This section looks for the biaxial strain in the (001) plane that brings the density of IrMoO5 (Amm2) to 6.326 g/cm³ within 0.020 g/cm³. Each run is an r2SCAN calculation in VASP. You can pick from 0, +1.2, +2.4 and +3.6 %, and no other settings are possible for the runs.

The first run, at +1.2 %, gives 6.562 g/cm³. We know that stretching a crystal usually lowers its density. With the current value too high, that points towards +3.6 %, and the run there gives 6.318 g/cm³. This is within the tolerance of the target, so the search stops here.